Among 12 crystals of space group P3m1, the aim is to find one whose minimum optical phonon frequency equals 21.46 cm⁻¹ to within 2.00 cm⁻¹. Candidates are calculated one after another with MACE-MPA-0 in MACE.

Earlier calculations provide the bulk modulus for all candidates. These values are collected below.

| candidate | bulk modulus (GPa) |
|---|---|
| Mg2Zn3CdTe6 | 40 |
| SiGe11 | 75 |
| NbVN | 234 |
| Mg6TeSe3S2 | 47 |
| ZrHfTaO6 | 266 |
| Mg2Cd2SeS3 | 49 |
| Si8Ge3Sn | 75 |
| Si7Sn5 | 66 |
| PtSiSnC | 105 |
| Zn5HgSe3S3 | 58 |
| Al2Ga4PN5 | 129 |
| TiTa2NbN4 | 309 |

Earlier results for crystals of space group P3m1 show that those with a higher bulk modulus mostly have a higher minimum optical phonon frequency. This guides the choice of candidates. First, Si7Sn5 is calculated, giving a minimum optical phonon frequency of 34.10 cm⁻¹. To bring the value down, the next candidate is Mg6TeSe3S2, with a lower bulk modulus of 47 GPa. Its result is 29.47 cm⁻¹. This result is too high, so the next candidate has a lower bulk modulus: Mg2Zn3CdTe6, with 40 GPa. It gives 20.65 cm⁻¹. This crystal matches the target 21.46 cm⁻¹, so the search stops here after three runs.